## Which of the crystals of space group P-4m2 that contain antimony meets a target Debye temperature

Among 12 crystals of space group P-4m2 that contain antimony, one with a Debye temperature of 222.8 K within 5.0 K is the goal. We compute the Debye temperature candidate by candidate with PET-OMat-S in UPET 0.3.1.

Each candidate's mean atomic mass is known in advance, as the following table shows.

```
candidate   mean atomic mass (u)
In6Sb5N                    109.3
Al2GaInSb4                  90.7
AlBSb2                      70.3
Ga2SbAs                     84.0
In6Sb5P                    110.7
In4SbAsP2                   89.7
Al2SbAs                     62.7
In4SbP2N                    82.1
In6Sb5As                   114.4
B2SbP                       43.6
InAlSb2                     96.3
Li4Ag2BiSb                  71.8
```

Earlier results for crystals of space group P-4m2 that contain antimony show that those with a higher mean atomic mass mostly have a lower Debye temperature, and this guides the choice of the next candidate.

The search starts with In4SbP2N, whose Debye temperature comes out at 242.2 K. Too high, so we pick a crystal with a higher mean atomic mass. The choice is Ga2SbAs, at 84.0 u, which gives 277.0 K. For Ga2SbAs, the value moves the wrong way despite its mean atomic mass, which shows the limits of the rule of thumb. The search continues. Since the value is too high, the search moves to InAlSb2, whose mean atomic mass is higher at 96.3 u. Its result is 222.2 K. The search therefore ends with this crystal, after three runs.